**Search over pressure for a set band gap of Nb2Pd3Se8 (Pbam)**

Goal for Nb2Pd3Se8 (Pbam): find the pressure that gives a band gap of 0.372 eV, to within 0.010 eV. Runs are done in VASP at the PBE level. The crystal structures were relaxed beforehand with PBEsol. Runs can be done only at 0, 1.5, 3 and 6 GPa.

First run at 0 GPa: 0.468 eV. Too high on the first run, which already used an extreme setting. The remaining choices all lie on one side. Trying 1.5 GPa: 0.379 eV. That is within the tolerance of the target, so the search stops here.